Finding the pressure that gives H5C9SClO (P-1) a set band gap

LDA calculations in CP2K are used to find the pressure at which H5C9SClO (P-1) has a band gap of 1.099 eV, to within 0.008 eV. The crystal structures had been relaxed with HSE06+D3 before these calculations. The available settings are 0, 1, 2, 3 and 4 GPa, and no runs can be made at other values.

At 0 GPa the calculation gives 1.264 eV. The first run used a setting at one end of the available range, and its value came out too high. Only settings on one side remain, so the next run uses 2 GPa. It gives 1.163 eV. From a linear estimate, the target lies at about 3.3 GPa. Running the nearest setting, 3 GPa: 1.124 eV. On a straight line through the last two runs, the target falls at about 3.6 GPa. The run at 4 GPa, closest to that, gives 1.101 eV. This is within the tolerance, so the search ends.

Each run from the text above is listed below in the sequence in which it was done.

```
pressure (GPa)  band gap (eV)
0                       1.264
2                       1.163
3                       1.124
4                       1.101
```